# A crystal with the wanted ionisation energy among films with (010) faces

The aim is to find, among 11 films with (010) faces, one with an ionisation energy of 5.811 eV, within 0.070 eV. We calculate the ionisation energy for one candidate at a time with r2SCAN in VASP. The crystal structures were relaxed with LDA before these calculations.

From earlier calculations, the candidates have the following values of band gap:

<table>
<tr><th>candidate</th><th>crystal structure</th><th>film</th><th>band gap (eV)</th></tr>
<tr><td>GaAl3As4(010)</td><td>Cm</td><td>9.9 Å</td><td>1.79</td></tr>
<tr><td>AlGa4As5(010)</td><td>Cm</td><td>8.0 Å</td><td>1.27</td></tr>
<tr><td>GeSnS2(010)</td><td>Cm</td><td>3.9 Å</td><td>1.36</td></tr>
<tr><td>TiO2(010)</td><td>Pnma</td><td>9.2 Å</td><td>3.54</td></tr>
<tr><td>MgZn2TeS2(010)</td><td>–</td><td>12 Å, Te at the surface</td><td>1.70</td></tr>
<tr><td>PdPtSe2S2(010)</td><td>P2_1/c</td><td>5.6 Å</td><td>0.31</td></tr>
<tr><td>Sc2AlIn3N6(010)</td><td>C2/m</td><td>9.5 Å</td><td>0.88</td></tr>
<tr><td>V2O5(010)</td><td>Pmmn</td><td>11.6 Å</td><td>0.96</td></tr>
<tr><td>MgZn2S3(010)</td><td>–</td><td>12 Å, S at the surface</td><td>3.29</td></tr>
<tr><td>BiSeI(010)</td><td>Pnma</td><td>8.4 Å</td><td>2.00</td></tr>
<tr><td>GaAlAs2(010)</td><td>Cm</td><td>9.9 Å</td><td>1.70</td></tr>
</table>

For films with (010) faces, earlier results point to a rule: a larger band gap usually means a higher ionisation energy. That guides the choice of candidates. The search begins with GeSnS2(010), at 5.077 eV. That is too low, so next comes a crystal with a larger band gap: BiSeI(010), at 2.00 eV. It gives 6.092 eV. Drawing a straight line through the last two points, the target should sit near a band gap of 1.82 eV. GaAl3As4(010) is nearest among those left, with 1.79 eV, and comes out at 5.641 eV. No match this time. For the target (5.811 eV), the results and the selection rule point to a band gap somewhere between 1.79 eV and 2.00 eV, and none of the candidates left to try lies there. Closest so far: GaAl3As4(010), with 5.641 eV.